## Dependence of the density of LiGa2AgO4 (P3m1) on strain along [0001] under uniaxial stress

This section determines, by PET-OMAD-S+D3(BJ) calculations in UPET, the strain along [0001] under uniaxial stress that brings the density of LiGa2AgO4 (P3m1) to 5.681 g/cm³ within 0.006 g/cm³. Calculations are available only at the following settings: -2.4, -1.2, 0, +1.2 and +2.4 %.

At 0 % the calculation yields 5.657 g/cm³.

The current result is too low, and stretching a crystal usually lowers its density. The search therefore moves to -2.4 %. Result: 5.708 g/cm³.

From the last two runs a linear estimate gives about -1.1 %, so the next run is at -1.2 %, the nearest setting to it. It returns 5.683 g/cm³.

The result lies within the tolerance, so the search ends here.